Calculations with PET-OMat-S in UPET, made for one candidate at a time, are used to identify which of 11 crystals that contain manganese has a density of 7.1 g/cm³, within 0.4 g/cm³. Listed below is the mean atomic mass of each candidate, known before the search.

| candidate | structure | mean atomic mass (u) |
|---|---|---|
| MnFe3Pd2Pt2 | Pmmm | 103.2 |
| MgMn3Te4 | P-43m | 87.4 |
| MnNi6Sn | Fm-3m | 65.7 |
| MnCr2Ni2Pt3 | Cmmm | 107.7 |
| MnFe2Pt9 | P4/mmm | 160.2 |
| Na6MnCl8 | Fm-3m | 31.8 |
| Mn3Ga | Fm-3m | 58.6 |
| Mn3Ru3Ge2 | Amm2 | 76.7 |
| VMn2Al | Heusler | 47.0 |
| NbMnSi2 | Pmn2_1 | 51.0 |
| MnFeH2O4 | Pmc2_1 | 22.1 |

Guided by earlier results for crystals that contain manganese, in which a higher mean atomic mass mostly came with a higher density, the search picks its candidates accordingly.

The first candidate is MnCr2Ni2Pt3, with a calculated density of 13.3 g/cm³. Too high a result leads to NbMnSi2, a candidate with a lower mean atomic mass (51.0 u). The calculation gives 6.2 g/cm³. A linear estimate puts the target at a mean atomic mass of about 58.2 u. Of the remaining crystals, Mn3Ga is nearest, at 58.6 u, and it yields 8.1 g/cm³. The search ended without a match. Based on the results gathered and the rule that guided the search, the wanted crystal was expected to have a mean atomic mass between 51.0 u and 58.6 u, yet none of the untried candidates fell within that range. The closest result was that of NbMnSi2, at 6.2 g/cm³.